The aim is to find the biaxial strain in the (100) plane at which the strain normal to the plane of NiPtSi2 (Pmn2_1) reaches −2.2 %, within 0.2 %. This is determined by calculations with MACE-MPA-0 in MACE. Calculations are available only at the following settings: -1.6, -0.8, +0.8 and +1.6 %.

The first run, at −1.6 %, gives 2.3 %.
With the value too high, the relation that a crystal that is stretched in a plane usually gets thinner across it determines the side on which to continue. The run at −0.8 % returns 1.1 %.
On a linear estimate from the last two runs, the target lies near +1.40 %. The closest setting available is +1.6 %, and the result there is −2.2 %.
The result matches the target within the tolerance, and the workflow stops after three runs.